TaNbP2 (Imm2) and the biaxial strain in the (100) plane needed for a target maximum zone-centre phonon frequency without LO shift

We look for the biaxial strain in the (100) plane that brings the maximum zone-centre phonon frequency without LO shift of TaNbP2 (Imm2) to 381 cm⁻¹, within 1 cm⁻¹, using PBEsol calculations in GPAW 26.7.0. Each candidate setting must come from this list: 0, +1, +2 and +3 %.

We start at 0 % and obtain 400 cm⁻¹. The search starts at an extreme setting, and the value there is too high. That leaves only one direction to go. Setting +1 % comes next and yields 394 cm⁻¹. Drawing a straight line through the two latest points puts the target near +3.2 %. At +3 %, the nearest setting we can use, the value is 381 cm⁻¹. The value falls inside the tolerance around the target, which ends the search after three runs.